**Finding the strain along [0001] under uniaxial stress at which Gd2C (R-3m) reaches a target density of states near the Fermi level**

Here is how I found the strain along [0001] under uniaxial stress at which Gd2C (R-3m) has a density of states near the Fermi level of 0.52 states/eV per atom, to within 0.01 states/eV per atom. All runs were done with r2SCAN in the unnamed plane-wave code. Bear in mind that the calculations can be set up at -3, -2, -1 and 0 % and at no other settings.

The first run, at -1 %, gave 0.44 states/eV per atom. The value was too low. A single run says nothing about the direction, so the second run went to 0 %, where the result was 0.42 states/eV per atom. Moving to the other side, to -2 %, was the next step, since the last one had gone the wrong way. The result there was 0.47 states/eV per atom. The change was in the right direction, only too small, so I moved further to -3 %. That gave 0.51 states/eV per atom. Since this lies within the tolerance, the search was complete after four runs.